## Matching the mean nearest-neighbour distance to a target across crystals of space group Pc

Among 17 crystals of space group Pc, which reaches a mean nearest-neighbour distance of 2.0229 Å to within 0.0300 Å? Unnamed-code calculations with PBEsol, one candidate at a time, will tell.

The candidates and their known mean atomic mass:

```
candidate     mean atomic mass (u)
AlGa2InSb4                    96.0
La2ZnPd2Sn                   112.5
Ga2CuAgTe3Se                  96.6
HfTiO4                        48.4
Mg2SiGeN4                     25.7
Mg2GeSnN4                     37.0
AlGaAsP                       50.7
PdPtBr4                      103.5
ZrSnO4                        45.7
TaNbP2                        84.0
ZrWO4                         56.5
HfTiSe4                       90.4
ZrVSe4                        76.3
PdPtCl4                       73.9
SnSiO4                        35.1
Si3Ge3Sn2                     67.4
GeSnO4                        42.6
```

In earlier results for crystals of space group Pc, mean atomic masses and mean nearest-neighbour distances mostly rise together: a higher mean atomic mass, a larger mean nearest-neighbour distance. The selection follows this trend.

We start with HfTiSe4 and obtain 2.5640 Å. Too high, so next comes a crystal with a lower mean atomic mass: ZrSnO4, at 45.7 u. It gives 2.0337 Å. That is the crystal sought. Search complete after two runs.